The target for V (bcc) is a lattice parameter a of 3.0011 Å, within 0.0200 Å. The setting to find is the share of V replaced by Nb, and PBE calculations in VASP are used for it. Keep in mind that runs are restricted to 0, 25, 50, 75 and 100 %.

The search begins at 100 %, with a result of 3.3093 Å.

We started at the end of the range, and the result came out too high. That leaves settings on one side only. Next is 50 %, which gives 3.1641 Å.

The last step helped but fell short, so we go on to 25 %, which gives 3.0836 Å.

Closer, but not there yet. We continue to 0 % and get 2.9974 Å.

Good enough. The search is finished.

For exactly 3.0011 Å, interpolation between the runs gives roughly 1.1 %.

The table below lists every run so far, earliest first.

| share replaced (%) | a (Å) |
|---|---|
| 100 | 3.3093 |
| 50 | 3.1641 |
| 25 | 3.0836 |
| 0 | 2.9974 |